The task is to find, among 11 crystals with the rock-salt structure, one whose transverse speed of sound is 1.49 km/s, within 0.10 km/s. Candidates are calculated one after another with PBEsol in VASP.

The candidates and their volume per atom, as found in earlier calculations, are these:

```
candidate  volume per atom (Å³)
VB                          9.6
CuSe                       16.1
RbBr                       40.1
TaN                        10.5
RbF                        22.1
PbTe                       33.4
ZrC                        12.7
RbCl                       35.0
BeSe                       14.5
EuS                        23.3
CeS                        21.9
```

Among crystals with the rock-salt structure, a larger volume per atom has mostly gone with a lower transverse speed of sound in earlier results, and this guides which candidate we try. The first candidate is CuSe, with a transverse speed of sound of 2.22 km/s. The last value is too high. A larger volume per atom points to CeS, at 21.9 Å³, which gives 2.91 km/s. With CeS, the value moved the wrong way despite the guide, which shows that the volume per atom does not decide everything. We carry on. We need a larger volume per atom and take PbTe, with 33.4 Å³. It returns 1.81 km/s. Drawing a straight line through the two latest results gives a volume per atom of about 36.7 Å³. We take RbCl, at 35.0 Å³ the closest of those left, and get 1.72 km/s. The value is above the target. A larger volume per atom is therefore sought, and RbBr (40.1 Å³) is calculated next, giving 1.43 km/s. The result is close enough to 1.49 km/s, so we have found the crystal we were after.